At which biaxial strain in the (010) plane does the band gap of Ba2SrTi3O9 (Amm2) reach 1.963 eV, within 0.007 eV? Calculations with LDA in VASP 6.6.1 answer this. Each crystal structure had been relaxed with PBEsol beforehand. Calculations are available only at the following settings: -4.5, -3, -1.5 and 0 %.

The search begins at −4.5 %, with a result of 1.850 eV. The opening run took the outermost setting and fell short of the target. This leaves a single direction open. Moving to −1.5 % gives 1.967 eV. That falls within the tolerance, which ends the search. It took two runs in total.